Using PBEsol in Quantum ESPRESSO 7.5, we calculate the Poisson's ratio of SiGe2C (P-4m2) at several values of the biaxial strain in the (001) plane until it reaches 0.2425, within 0.0040. Calculations are available only at -3, -1.5, 0, +1.5 and +3 %, so the answer has to be chosen from among these settings.

At -3 %, the first run gives a value of 0.2740.

We started at one end of the available settings, and the value there is too high. Only the settings on the opposite side can help, so the next run uses 0 % and yields 0.2255.

Taking the last two runs as points on a straight line puts the target at roughly -1.1 %. Running at -1.5 %, as near to that as the settings allow, gives 0.2443.

The result agrees with 0.2425 to within the tolerance, and no further runs are needed.